The question here is which biaxial strain in the (0001) plane gives GaCuO2 (R-3m) a density of 6.37 g/cm³, to within 0.01 g/cm³. Calculations with PBEsol, run in VASP, are used to answer it. Within this protocol, a run can be made at each of -1, 0, +1 and +2 %, and at no setting outside this list.

The first run, at 0 %, gives 6.27 g/cm³.

So far the result is too low. It is known that stretching a crystal usually lowers its density. The search therefore continues with -1 %, and the calculation returns 6.37 g/cm³.

That is within the tolerance, and no further run is needed.